The search covers 9 crystals of two elements, and ends when a candidate with a minimum direct gap of 2.2 eV, within 0.2 eV, is found. Each r2SCAN+rVV10 calculation is done in VASP. These calculations start from structures that had already been relaxed with LDA.

The candidates are listed below with their mean atomic mass, which is already known.

```
candidate,structure,mean atomic mass (u)
AlN,wurtzite,20
TiO2,rutile,27
HfO2,P4_2/nmc,70
SiO2,P4_12_12,20
InAs,zinc blende,95
Bi2Se3,Pnma,131
SnO2,rutile,50
MgO,P4_2/mnm,20
AlN,Pa-3,20
```

The choice is guided by earlier results for crystals of two elements: in these, the minimum direct gap is mostly smaller where the mean atomic mass is higher. SnO2 is tried first and gives 1.8 eV. This is too low, so a crystal with a lower mean atomic mass is tried next: AlN (wurtzite), whose mean atomic mass is 20 u. It gives 5.0 eV. As the result is too high, the search moves to a higher mean atomic mass, choosing TiO2 (27 u). This gives 2.2 eV. The search is complete after three runs, as this is the crystal sought.